At which biaxial strain in the (0001) plane does the Fermi velocity of TiMoN2 (P-3m1) come to 3.37 ×10⁵ m/s, within 0.01 ×10⁵ m/s? Calculations with PBEsol in VASP answer the question. A run is possible at 0, +0.5, +1 and +1.5 %, and at no setting in between or beyond.

At 0 %, the first calculation yields 3.51 ×10⁵ m/s.

A value that is too high at the outermost setting leaves only one direction open. The search therefore tries +1 % next and obtains 3.38 ×10⁵ m/s.

The target, 3.37 ×10⁵ m/s, is reached within the tolerance, and the search stops.